At which strain along [001] under uniaxial stress does the band gap of Si2GeO6 (C222) come to 4.53 eV, to within 0.01 eV? Calculations with LDA in Quantum ESPRESSO 7.5 are used to answer this. Calculations are available only at the following settings: -1.5, 0, +1.5 and +3 %.

A first calculation at -1.5 % returns 4.68 eV. At the extreme setting used first, the value was too high. This leaves only the settings on one side to be tried. The run at 0 % gives 4.66 eV.

The direction of the last step was correct, but its size was too small. Continuing in the same direction, the run at +1.5 % gives 4.60 eV. A straight line through the last two runs reaches the target at about +3.2 %. The nearest available setting is +3 %, which gives 4.54 eV. This is close enough to the target of 4.53 eV to satisfy the tolerance. The search therefore ends, having required four runs.